## Search over biaxial strain in the (10-10) plane for a chosen strain normal to the plane of ZrBeSi (P6_3/mmc)

The question here is which biaxial strain in the (10-10) plane brings the strain normal to the plane of ZrBeSi (P6_3/mmc) to -0.50 %, within 0.06 %. I ran r2SCAN in VASP to find it. The available runs cover -1.5, -0.75, +0.75 and +1.5 % and nothing in between.

Starting at -1.5 %, I obtain 0.76 %. At this point the value was too high, and it is known that a crystal that is stretched in a plane usually gets thinner across it. Following that, I tried -0.75 %, which gave 0.38 %.

Drawing a straight line through the last two results puts the target at about +0.99 %. At +0.75 %, the nearest setting I can use, the result is -0.35 %. I go further in the same direction, to +1.5 %, and obtain -0.66 %. No available setting hits the target of -0.50 % within the tolerance. It lies between the results of +0.75 % and +1.5 %, which are next to each other. Of these two, +0.75 % comes closest, giving -0.35 %. By a straight line between them, the target would be reached at about +1.11 %.

All runs described above are listed below in the order I made them.

| strain (%) | normal strain (%) |
|---|---|
| -1.5 | 0.76 |
| -0.75 | 0.38 |
| 0.75 | -0.35 |
| 1.5 | -0.66 |